### AlBAsN (R3m): setting the density by pressure

Goal: find the pressure at which AlBAsN (R3m) has a density of 4.15 g/cm³ within 0.01 g/cm³, using r2SCAN+rVV10 calculations in VASP 6.6.1. Sampling is restricted to 0, 0.5, 1 and 2 GPa, with nothing in between.

At 0 GPa, the first run gives 4.13 g/cm³. It is known that pressure raises the density. With the current value too low, that points to 1 GPa, and the run there gives 4.18 g/cm³. A straight line through the last two runs reaches the target at about 0.40 GPa. The nearest available setting, 0.5 GPa, gives 4.15 g/cm³. The target of 4.15 g/cm³ is met within the tolerance, and the search is complete after three runs.